The search covers 12 crystals of two elements, looking for one with an effective hole mass of 1.8 mₑ, within 0.1 mₑ. Each candidate is calculated separately with PBE in the unnamed code. From earlier calculations, the band gap of each candidate is already known:

| candidate | structure | band gap (eV) |
|---|---|---|
| Si3Ge2 | C2/m | 0.5 |
| Si9Ge5 | R3m | 0.4 |
| CdS | wurtzite | 1.1 |
| MgTe | wurtzite | 2.4 |
| SrSe | rock salt | 2.3 |
| MnS | I-4m2 | 1.1 |
| BAs | zinc blende | 1.2 |
| SnC7 | P-43m | 1.4 |
| CdS | P3m1 | 1.1 |
| TiO2 | P4_2/mnm | 1.9 |
| ZnSe | P6_3mc | 1.2 |
| SiO2 | rutile | 5.0 |

Among crystals of two elements, a larger band gap has mostly gone with a larger effective hole mass in earlier results, and the search uses this to pick candidates.

The search starts with TiO2, whose effective hole mass turns out to be 3.3 mₑ.

The result lies above the target. We move to a crystal with a smaller band gap, Si9Ge5 (0.4 eV), and get 0.2 mₑ.

The result lies below the target. We move to a crystal with a larger band gap, SnC7 (1.4 eV), and get 0.4 mₑ.

Across three runs, the results and the guiding rule narrowed the likely band gap of the wanted crystal to between 1.4 eV and 1.9 eV. Yet the list of untried candidates holds none in that range. The search therefore closes with SnC7 as the closest result, at 0.4 mₑ.